## Finding the biaxial strain in the (001) plane that sets the in-plane stress of PdPb2 (I4/mcm)

Target: an in-plane stress of 1.128 GPa for PdPb2 (I4/mcm), within 0.100 GPa. Setting: biaxial strain in the (001) plane. Method: optB86b-vdW in VASP 6.6.1. Calculations are available only at -1, -0.5, +0.5 and +1 %.

We start at +0.5 %. This gives 0.597 GPa.

The value so far is too low. Since more stretching needs more tensile stress, the next run uses +1 %. It gives 1.177 GPa.

The target is reached within the tolerance. In total, two runs were made.